### Controlling the net spin moment per atom of TiMnRhGe (F-43m) by thickness of a film with (110) faces

Calculations with BEEF-vdW in VASP serve to find the thickness of a film with (110) faces that brings the net spin moment per atom of TiMnRhGe (F-43m) to 0.459 μB, to within 0.010 μB. All structures were first relaxed with PBEsol and then used for these calculations. Calculations are available only at 6.3, 8.4, 10.5 and 12.6 Å, so the answer must be chosen from these settings.

A first calculation at 12.6 Å yields 0.208 μB. The value from the first run, made at a limiting setting, falls below the target. The search therefore continues on the only side left, where 8.4 Å gives 0.301 μB.

Still short of the target, the search continues in the same direction at 6.3 Å, which yields 0.458 μB. This agrees with the target of 0.459 μB within the tolerance, so the search ends after three runs.